Screening crystals of three elements for a target volume per atom

To find a volume per atom of 16.726 Å³ within 0.800 Å³ among 15 crystals of three elements, we calculated the candidates one at a time with SevenNet-0 in SevenNet. For each candidate, the mean atomic mass is already available:

| candidate | mean atomic mass (u) |
|---|---|
| BaPbO3 (cubic perovskite) | 78.51 |
| Fe2Co3Ni3 (P-4m2) | 58.07 |
| Ga5InN6 (R3) | 45.62 |
| ZrHfAl6 (Cmcm) | 53.95 |
| Co3PdIr (P2/m) | 95.09 |
| ZrNF (P4_2/mmc) | 41.41 |
| Al2CoRu (Heusler) | 53.49 |
| TaSbS5 (I4mm) | 66.14 |
| Al4As3N (I-42m) | 43.34 |
| Ca2PbCl6 (P-3m1) | 55.56 |
| TiNbFe4 (F-43m) | 60.69 |
| LaFe2Pb2 (I4/mmm) | 133.00 |
| ScBN2 (C2/m) | 20.95 |
| Cd4TeSe3 (P-43m) | 101.77 |
| Al3CoIr2 (C2/m) | 87.39 |

Earlier results for crystals of three elements show that those with a higher mean atomic mass mostly have a larger volume per atom. This helps decide which candidate to try next.

The search begins with Cd4TeSe3, at 31.473 Å³. The result is above the target, so the next candidate should have a lower mean atomic mass. Al2CoRu, with 53.49 u, comes out at 12.669 Å³. From the last two results, a straight line suggests a mean atomic mass of roughly 63.91 u. We try TaSbS5 (66.14 u), the nearest remaining, and get 35.084 Å³. A linear estimate from the last two results points to a mean atomic mass of about 55.78 u. The closest remaining candidate is Ca2PbCl6, at 55.56 u, and it gives 26.885 Å³. Since that is too high, we pick ZrHfAl6, whose mean atomic mass is lower at 53.95 u. Its result is 17.332 Å³. This crystal is the one we were after, and the search ends.